# Volume per atom of TiSiO4 (Cmmm) versus biaxial strain in the (001) plane: search for a target value

Target: a volume per atom of 9.103 Å³ for TiSiO4 (Cmmm), within 0.030 Å³. The biaxial strain in the (001) plane is varied, and each run is calculated with PBE in CP2K 2026.2. Runs can be made at -2, -1, 0, +1 and +2 % and at no other settings.

At +1 %, the first run yields 9.503 Å³. The value so far is too high. Since stretching a crystal usually gives it more volume, the next setting is 0 %, which gives 9.366 Å³. A straight line through the last two runs reaches the target at about -1.9 %. The nearest available setting, -2 %, gives 9.108 Å³. This lies within the tolerance, and the search is complete.